Question: at which share of Ge replaced by Si does the lattice parameter b of In2Ge2O7 (C2/m) reach 8.871 Å, within 0.001 Å? We answer this with MACE-MPA-0+D3(BJ) calculations in MACE. The list of possible settings is fixed: 0, 10, 16.67 and 25 %. Runs at other settings are not possible.

Run 1 is at 10 % and gives 8.890 Å. The result lies above the target. A second run at 0 % should show the direction. It gives 8.893 Å. The last change made things worse. We turn around and run 16.67 %, which gives 8.875 Å. Right direction, too short a step. A run at 25 % gives 8.871 Å. The result falls within the tolerance. The search is done, with four runs in total.